Here we search 10 films that contain magnesium for a surface energy of 0.92 J/m², allowing 0.04 J/m² either way. Every calculation is a PBE run in the unnamed code, made for one candidate before moving on. For each candidate the mean nearest-neighbour distance has been calculated before, and the values are listed in the table.

| candidate | crystal structure | film | mean nearest-neighbour distance (Å) |
|---|---|---|---|
| MgAlAu2(10-10) | P6_3/mmc | 7.6 Å | 2.6492 |
| Mg3HgSeS3(11-20) | P3m1 | 4.1 Å | 2.4797 |
| Mg4TeSe3(11-20) | R3m | 4.3 Å | 2.5411 |
| Mg3ZnIn2(010) | P-62m | 19.9 Å | 3.0020 |
| Mg2ZnHgO4(010) | Amm2 | 12.0 Å | 1.9911 |
| MgGeO3(001) | C2/m | 22.9 Å | 1.8148 |
| MgHgTeSe(11-20) | R3m | 6.7 Å | 2.6540 |
| Mg2ZnCdO4(010) | Amm2 | 16.0 Å | 1.9879 |
| MgCoO2(100) | Pmn2_1 | 6.6 Å | 1.8954 |
| Mg3Zn2O5(010) | Immm | 8.6 Å | 2.1217 |

For films that contain magnesium, earlier results indicate that the surface energy is mostly lower where the mean nearest-neighbour distance is larger. We let this steer the search.

Take Mg4TeSe3(11-20) first. Its calculated surface energy is 0.32 J/m². The target has not been reached, and so the next choice is MgCoO2(100), with a smaller mean nearest-neighbour distance (1.8954 Å). This gives 0.93 J/m². This is the crystal we were looking for, so the search ends here.